The mean nearest-neighbour distance of Cs2Ni3P2I2 (Fmm2) as the pressure is varied

Using VASP and PBEsol, we look for the pressure at which the calculated mean nearest-neighbour distance of Cs2Ni3P2I2 (Fmm2) equals 2.5845 Å, allowing a deviation of 0.0020 Å. Only 0, 0.5, 1 and 2 GPa are available as settings for the runs, and any answer must be chosen from among them.

Our first run is at 0 GPa, and it comes out at 2.5894 Å. Since the value is too high and pressure usually brings the atoms closer together, there is no need to test settings on the other side. The next run, at 1 GPa, produces 2.5745 Å. A linear estimate from the last two runs puts the target at roughly 0.33 GPa. The nearest setting available is 0.5 GPa, which gives 2.5817 Å. Although the target of 2.5845 Å lies between the results for 0 GPa and 0.5 GPa, which are neighbours among the available settings, neither result is close enough to count. The best we can report is 0.5 GPa, giving 2.5817 Å. Interpolating linearly between the two results suggests that the target would be reached at about 0.32 GPa.